For Al5As4P (Imm2), we search for the share of As replaced by Sb that brings the lattice parameter c to 5.689 Å within 0.020 Å. Each run is a PET-OMat-S calculation in UPET 0.3.1. Keep in mind that calculations can be run only at 0, 25, 50, 75 and 100 %, so the answer has to be one of these settings.

We start at 100 % and obtain 6.062 Å. Because the first run already sat at the end of the range and came out too high, every remaining setting lies on one side of it. We therefore continued with 50 % and obtained 5.882 Å. The last step went the right way but not far enough, so we go on to 25 %. It gives 5.768 Å. A linear estimate from the last two runs puts the target near 8 %. We run at 0 %, the closest setting available, and get 5.682 Å. With 5.682 Å at 0 %, the target is met after four runs.